## Searching gold-doped crystals for a target substitution energy

The aim is to find, among 15 gold-doped crystals, a crystal whose substitution energy comes to −0.844 eV within 0.200 eV. The substitution energy of one candidate at a time is calculated with PBEsol in VASP. For each candidate, the distance to the site's neighbours is already available from earlier calculations and is collected in the table that follows.

```
candidate   crystal structure                      defect  mean distance to neighbours (Å)
ScZnInO4                  R3m  Au-doped, cell of 28 atoms                            2.215
AgW4                   I4/mmm  Au-doped, cell of 25 atoms                            2.960
In2CdSe4                P-42m  Au-doped, cell of 28 atoms                            2.565
Co2PdPtSi4                 Pm  Au-doped, cell of 32 atoms                            2.618
Mg2HgTe2Se              I-4m2  Au-doped, cell of 30 atoms                            2.691
SrZn2P2                 P-3m1  Au-doped, cell of 30 atoms                            2.534
Ga5Pd                  I4/mcm  Au-doped, cell of 24 atoms                            2.712
Cu                        hcp  Au-doped, cell of 36 atoms                            2.588
Al2CdSe4                  I-4  Au-doped, cell of 35 atoms                            2.560
MgPbSeS                   R3m  Au-doped, cell of 28 atoms                            2.700
HfTiNi2O6                  R3  Au-doped, cell of 40 atoms                            2.246
In3Ni2                  P-3m1  Au-doped, cell of 30 atoms                            2.836
HfNi5                   F-43m  Au-doped, cell of 24 atoms                            2.804
Pd4Pt2Si3                Amm2  Au-doped, cell of 36 atoms                            2.507
NiPd2PtSi2              P-4m2  Au-doped, cell of 24 atoms                            2.675
```

For gold-doped crystals, earlier results show that the distance to the site's neighbours and the substitution energy mostly move in opposite directions, with a larger distance to the site's neighbours usually meaning a lower substitution energy. This pattern guided which candidates were tried.

The first candidate is Au-doped ScZnInO4, which gives 4.285 eV. To bring the value down, the search turns to Au-doped AgW4, which has a larger distance to the site's neighbours of 2.960 Å. Its result is −0.765 eV. That result matches the target of −0.844 eV, so this crystal is the one that was sought.